We ask at which biaxial strain in the (110) plane the in-plane stress of Li6MgF8 (Fm-3m) reaches −2.873 GPa, within 0.300 GPa, and answer this with calculations using PBEsol in Quantum ESPRESSO. Runs are available at -2, -1, +1 and +2 % and at no other settings.

At +2 %, the first calculation yields 2.421 GPa. The current result is too high, and more stretching needs more tensile stress. The next run therefore uses −1 % and yields −1.363 GPa. From the last two runs, a linear estimate gives about −2.2 %. The nearest setting we can use is −2 %, which yields −2.794 GPa. With this result inside the tolerance, the search concludes.